The task is to find the pressure at which Zr3Si3N8 (C2) has a lattice parameter b of 7.32 Å, to within 0.01 Å. Each run uses PBEsol in Quantum ESPRESSO 7.5. Runs can only be done at 0, 4, 8 and 12 GPa. Nothing in between is available.

At 0 GPa, the first calculation yields 7.36 Å. We know that pressure usually shortens the lattice parameters. With the value so far too high, the next setting to try is 8 GPa. It gives 7.28 Å. The linear estimate from the last two runs puts the target near 4.0 GPa. We run at 4 GPa, the closest setting, and obtain 7.32 Å. This lies within the tolerance, and the search ends.

Below, the runs discussed above are listed in the sequence in which they were performed.

```
pressure (GPa)  b (Å)
0                7.36
8                7.28
4                7.32
```